## Pressure needed to reach a target minimum direct gap in SrCaTi2O6 (P4/mmm)

Using PBE in CP2K 2026.2, we determine at which pressure the minimum direct gap of SrCaTi2O6 (P4/mmm) comes to 2.14 eV, within 0.01 eV. Keep in mind that runs exist only for 0, 2.5, 5 and 7.5 GPa, so the answer must be one of these settings.

Run one is made at 5 GPa. It gives 2.17 eV. This is too high, and with only one run it is not yet clear which way to go. A second run is therefore made at 2.5 GPa, giving 2.14 eV. That result is close enough to the target of 2.14 eV, and no further runs are needed.